Which of 13 crystals that contain indium has a volume per atom of 14.0 Å³, within 0.8 Å³? To answer this, the volume per atom is computed with PET-MAD-S 1.6, using UPET, for one candidate at a time. The following table gives the known mean atomic mass of every candidate.

```
candidate           mean atomic mass (u)
Ga3In2As5 (C2)                        81
GaIn3As4 (Cm)                         89
AlIn3As4 (Pmmm)                       84
Al2In2Bi3P (Pmm2)                    118
InBO3 (R-3c)                          35
Ga2In4Sb3P3 (C2)                      88
AlInAsP (R3m)                         62
In2GeTe2S2 (I-4m2)                    89
In4As3P (P-43m)                       89
RbSrInP2 (P-4m2)                      70
TaVIn2O8 (Amm2)                       49
Sc3GaIn2N6 (Cm)                       43
In4CN3 (Pm-3m)                        64
```

For crystals that contain indium, earlier results show a general trend: where the mean atomic mass is higher, the volume per atom is mostly larger. This trend guides the choice. Starting with Ga2In4Sb3P3, the search obtains a volume per atom of 27.9 Å³. The result lies above the target, so the search turns to TaVIn2O8, whose mean atomic mass of 49 u is lower. Its calculated value is 14.2 Å³. This is close enough to the target of 14.0 Å³, and the search among the crystals ends here.